**A search of crystals that contain mercury by minimum direct gap**

Among 13 crystals that contain mercury, one with a minimum direct gap of 0.92 eV is wanted. Results within 0.05 eV count as a match. The minimum direct gap comes from PBEsol calculations in VASP, done for one candidate after another.

We begin with known values. The following table gives the mean nearest-neighbour distance of each candidate from earlier calculations.

| candidate | mean nearest-neighbour distance (Å) |
|---|---|
| MgHgAs2O7 (C2) | 1.79 |
| Mg2HgSe2S (I-4m2) | 2.53 |
| Ta2Hg2O7 (Fd-3m) | 2.05 |
| ZnHgPbS3 (P3m1) | 2.48 |
| Na2HgSiTeSe3 (Cm) | 2.51 |
| Be2CdHgS4 (P3m1) | 2.23 |
| Na2HgSnSe3S (Cm) | 2.61 |
| K2Hg3Ge2S8 (C2) | 2.39 |
| MgHgO2 (R-3m) | 2.02 |
| HfCu2HgSeS3 (Cm) | 2.34 |
| Cd4HgTe5 (R3m) | 2.81 |
| MgZnHgTe3 (Cm) | 2.69 |
| NaAlHg2S4 (I-42m) | 2.39 |

Among crystals that contain mercury, a larger mean nearest-neighbour distance mostly goes with a smaller minimum direct gap. This is known from earlier results. It helps us choose the next candidate. First, MgHgAs2O7 is calculated. The result is 1.71 eV. The last result is above the target. So I looked for a larger mean nearest-neighbour distance. Be2CdHgS4 has a mean nearest-neighbour distance of 2.23 Å and gives 0.87 eV. The result lies within the tolerance. This crystal is the answer, found after two runs.